## Searching crystals of space group Cmc2_1 that contain oxygen for a wanted effective hole mass

We look among 10 crystals of space group Cmc2_1 that contain oxygen for one with an effective hole mass of 1.40 mₑ, within 0.07 mₑ. Each candidate is calculated separately with PBE in VASP.

The minimum direct gap of every candidate is already known from previous calculations. The values are collected here:

| candidate | minimum direct gap (eV) |
|---|---|
| Li4ZrS3O | 2.672 |
| Li4SnS3O | 1.747 |
| Li4TiS3O | 1.939 |
| Na2GeO3 | 3.111 |
| SiAs2O5 | 3.123 |
| SiSb2O5 | 2.661 |
| Sc2ZrHfO7 | 3.097 |
| Ti3N2O3 | 1.837 |
| ZnGeO2 | 2.016 |
| Zn3SO2 | 1.234 |

In earlier work on crystals of space group Cmc2_1 that contain oxygen, crystals with a larger minimum direct gap mostly had a larger effective hole mass. We rely on this trend, within crystals of space group Cmc2_1 that contain oxygen, to pick the next candidate. Starting with SiAs2O5, we find an effective hole mass of 2.57 mₑ. That is too high, so the next candidate has a smaller minimum direct gap: ZnGeO2, with 2.016 eV. It gives 0.72 mₑ. With the value too low, the next choice is SiSb2O5, which has a larger minimum direct gap of 2.661 eV and gives 2.06 mₑ. The search ends here without a match. From the results so far and the rule we used to guide the search, the crystal we want should have a minimum direct gap between 2.016 eV and 2.661 eV, but none of the untried candidates falls in that range. The closest result was that of SiSb2O5, at 2.06 mₑ.